We want the pressure at which the volume per atom of Al2PBr (P-6m2) reaches 24.3 Å³, within 0.2 Å³. rev-vdW-DF2 calculations in VASP answer this. Our data set gives results at 0, 2, 4 and 8 GPa only.

The first run, at 4 GPa, gives 23.2 Å³. Here pressure lowers the volume per atom. Our result is too low, so 2 GPa is the sensible next step. It yields 24.3 Å³. This meets the target of 24.3 Å³. The search ends.